Searching crystals of space group P-3m1 for a target density

The task is to pick out, from 11 crystals of space group P-3m1, one with a density of 3.31 g/cm³ within 0.50 g/cm³. The candidates are calculated singly with LAK in VASP 6.6.1. The table gives the known mean atomic mass of each candidate.

```
candidate  mean atomic mass (u)
Ca2NF                        28
In2O3                        56
Cd3SeO2                      75
CrRe2                       141
Ta3Cu2                      134
K3NaS2O8                     24
Ca2HN                        24
Cu2Pt3                      142
TaMoC2                       75
Rb2PtSi2                     84
AlAuS2                       72
```

Previous calculations on crystals of space group P-3m1 show a pattern: where the mean atomic mass is higher, the density is mostly higher as well. This steers our choice. First up is In2O3, with a density of 7.21 g/cm³. That is too high, so we moved to a crystal with a lower mean atomic mass: K3NaS2O8, at 24 u. It gives 2.80 g/cm³. A straight line through the last two results puts the target at a mean atomic mass of about 28 u. Of the candidates left, Ca2NF comes closest, with 28 u, and it gives 2.96 g/cm³. With that, we have found the crystal we wanted, and no further candidates need checking.